### Dependence of the volume per atom of MgCu2 (I4_1/amd) on share of Mg replaced by Cd

Calculations with VASP at the r2SCAN level are used to find the share of Mg replaced by Cd at which MgCu2 (I4_1/amd) has a volume per atom of 14.17 Å³ ± 0.02 Å³. Runs exist for 0, 25, 50, 75 and 100 % only. Other settings are not covered.

The first run, at 0 %, gives 14.04 Å³. 50 % is run second. The first run used an extreme setting and gave too low a value, which leaves only settings on one side. The value for 50 % is 14.16 Å³. The result matches 14.17 Å³ within the tolerance. The search ends after two runs.